At what biaxial strain in the (001) plane does the band gap of KTaO3 (cubic perovskite) reach 2.271 eV, to within 0.007 eV? In this example we answer that question with revPBE calculations in Elk. These calculations start from crystal structures that had been relaxed with another method, namely PBEsol. We are limited to a fixed set of settings here, namely -1.6, -0.8, 0, +0.8 and +1.6 %, so no other values can be chosen.

Starting at 0 %, we obtain 2.255 eV. Too low, then. One run alone does not show the direction, so we also run at +1.6 %, which gives 2.154 eV. The result moved away from the target, so we turn round and try -1.6 %, which gives 2.290 eV. The last two runs define a straight line, which crosses the target near -1.15 %. The closest setting on offer is -0.8 %. It gives 2.273 eV. That falls within the tolerance, and the search is complete.